Which of 9 crystals of space group P-3m1 that contain nitrogen has a density of 7.6 g/cm³, within 0.2 g/cm³? We calculate the density with PBEsol in Quantum ESPRESSO, one candidate at a time. We already have the mean atomic mass for all the candidates, as listed here.

\begin{tabular}{lr}
\hline
candidate & mean atomic mass (u) \\
\hline
Ti2NbN3 & 38.44 \\
Zr4Nb2C3N3 & 52.40 \\
Li2TiN2 & 17.95 \\
Sc5RuN6 & 34.16 \\
Ga2PN & 46.11 \\
Nb2VCN2 & 46.13 \\
Hf2Ti2AlN3 & 65.21 \\
ZrHf2CN2 & 81.37 \\
Sc5TiN6 & 29.72 \\
\hline
\end{tabular}

For crystals of space group P-3m1 that contain nitrogen, earlier results suggest that a higher mean atomic mass usually goes with a higher density. This helps us decide which candidate to try.

We start with Sc5TiN6. The calculation gives 4.6 g/cm³.

We are below the target, so we go to Nb2VCN2, whose mean atomic mass of 46.13 u is higher. This gives 7.7 g/cm³.

This is within the tolerance of the target, so this crystal is the one we were looking for.